At which biaxial strain in the (001) plane does the volume per atom of InAlSb2 (I-42d) reach 32.3 Å³, within 0.1 Å³? Calculations with PBE+D4 in CP2K answer this. Calculations are available only at 0, +1, +2 and +3 %.

The first run, at 0 %, gives 32.0 Å³. The value so far is too low. Since stretching a crystal usually gives it more volume, the next setting is +1 %, which gives 32.3 Å³. This meets the target within the tolerance, and no further runs are needed.